The aim here is to find at which biaxial strain in the (0001) plane the volume per atom of TiSnSe2S2 (P3m1) comes to 21.91 Å³, within 0.06 Å³. I answer this with MACE-MPA-0+D3(BJ) calculations in MACE 0.3.16. Calculations can be carried out only at the following settings: -3, -2, -1 and 0 %.

My first run used 0 % and gave a value of 22.27 Å³.

Given that stretching a crystal usually gives it more volume, and that the value so far was too high, the appropriate next setting was -2 %. At this setting I found 21.54 Å³.

A linear estimate from the last two runs places the target near -1.0 %. I therefore ran at -1 %, the closest setting available, and obtained 21.91 Å³.

The result agrees with the target within the tolerance, and the search was complete after three runs.